Notes on pressure and the target band gap of Ba2SiO4 (Pnma)

The band gap of Ba2SiO4 (Pnma) should come to 5.445 eV (tolerance 0.007 eV). The pressure is varied, and each setting is calculated with r2SCAN+D3(BJ) in the unnamed plane-wave code. We can set up runs at 0, 1.5, 3 and 6 GPa and at no other setting.

The first setting tried is 3 GPa, which gives 5.524 eV. The value is above the target. To learn the direction, 6 GPa is tried next and gives 5.585 eV. The last two runs, joined by a straight line, put the target near −0.9 GPa. Next is 0 GPa, the nearest available, with 5.443 eV. That is within the tolerance of the target, so the search stops here.